The aim here is to find the share of B replaced by In at which the heat capacity at 300 K of BN (zinc blende) reaches 8 J/(K·mol of atoms) within 1 J/(K·mol of atoms), using PBEsol calculations in VASP 6.6.1. Runs are available at 0, 25, 50, 75 and 100 % and at no other settings, which means the setting in question can only be one of these.

Starting at 100 %, the calculation gives 20 J/(K·mol of atoms). The first run sat at one end of the available settings, and its value came out too high. That left settings on one side only, so the search moved to 75 %, which gave 18 J/(K·mol of atoms). The last step went in the right direction but not far enough, so the next run goes further, to 50 %, and gives 16 J/(K·mol of atoms).

Continuing in the same direction, the next run at 25 % gives 14 J/(K·mol of atoms). Since the step was in the right direction yet too small, the next setting, 0 %, lies further on. It gives 8 J/(K·mol of atoms). That is close enough to 8 J/(K·mol of atoms) to fall within the tolerance, and no further runs were needed.